# Setting the minimum direct gap of CuSbS2 (Pnma) by biaxial strain in the (100) plane

Which biaxial strain in the (100) plane gives CuSbS2 (Pnma) a minimum direct gap of 0.835 eV? A deviation of up to 0.030 eV is accepted. The minimum direct gap is calculated with r2SCAN in the unnamed code. Only -2.4, -1.2, 0, +1.2 and +2.4 % are open to calculation.

We start at +2.4 % and get 0.717 eV. The result is too low, and the first run sat at the edge of the range. So only one direction is left. Running +1.2 % gives 0.854 eV.

The target is 0.835 eV, and this result lies within the tolerance. We stop here. The exact value 0.835 eV would fall at roughly +1.37 %, by interpolation between runs.